## Screening crystals of space group R-3 for a chosen transverse speed of sound

Which of 12 crystals of space group R-3 has a transverse speed of sound of 1.872 km/s, within 0.100 km/s? We answer this one candidate at a time. Each calculation uses r2SCAN in the unnamed code. Earlier calculations give the volume per atom of each candidate. The table lists these values.

```
candidate,volume per atom (Å³)
MgTiO3,10.2
Al3GaO6,9.3
PdPt3Se8,19.8
CoPtBr6,25.2
Li2NbVO6,9.8
HfNiO3,11.2
ScAl3O6,9.8
Lu3AlO6,12.4
Lu6AlGaO12,12.5
Lu3GaO6,12.8
Al3InO6,10.0
Li2NbBiO6,11.2
```

We limit the rule to crystals of space group R-3. For these, earlier results show that a larger volume per atom mostly means a lower transverse speed of sound. The next candidate is chosen accordingly.

The search begins with Li2NbVO6. It gives 5.093 km/s.

Too high. The next candidate needs a larger volume per atom. We take PdPt3Se8, at 19.8 Å³. The result is 1.790 km/s.

The search ends with PdPt3Se8. Its value, 1.790 km/s, meets the target. It took two runs.